We now ask at which strain along [001] under uniaxial stress the volume per atom of HfPtS4 (P2/m) reaches 19.955 Å³, to within 0.020 Å³, and we answer this with calculations using PBE+D3(BJ) in GPAW 26.7.0. In answering this, we are restricted to the settings at which a run can be made, namely -1.6, -0.8, 0, +0.8 and +1.6 %.

Starting at 0 %, we obtain 19.806 Å³. So far the result is too low. Physics tells us that stretching a crystal usually gives it more volume, and following that hint we move to +0.8 %, where the value comes out at 19.890 Å³.

By a linear estimate from the last two runs, the target should lie at about +1.42 %. The run at +1.6 %, the nearest setting available, gives 19.968 Å³. Since this is within the tolerance of the target, the search ends at this point.